**Screening crystals with the half-Heusler structure that contain silicon for formation energy**

The aim is a crystal among 10 crystals with the half-Heusler structure that contain silicon whose formation energy is 0.5632 eV/atom, within 0.0200 eV/atom. The formation energy is obtained with PBE in VASP 6.6.1 for one candidate after another.

Earlier calculations provide the volume per atom of all candidates. They are listed here.

| candidate | volume per atom (Å³) |
|---|---|
| CoNiSi | 12.8 |
| GaAuSi | 18.9 |
| RuMoSi | 16.3 |
| NiMoSi | 14.7 |
| GaAgSi | 19.0 |
| CoPdSi | 13.9 |
| GaCuSi | 16.4 |
| VPtSi | 16.4 |
| TaNiSi | 15.2 |
| MnHgSi | 20.4 |

Among crystals with the half-Heusler structure that contain silicon, a larger volume per atom has mostly gone with a higher formation energy in earlier results. The search uses this to pick the next candidate.

1. The search starts with GaAgSi, which gives 0.1686 eV/atom.
2. The target lies above this value, so MnHgSi, at a larger volume per atom of 20.4 Å³, is calculated next: 0.5736 eV/atom.

This is the crystal sought. The search took two runs.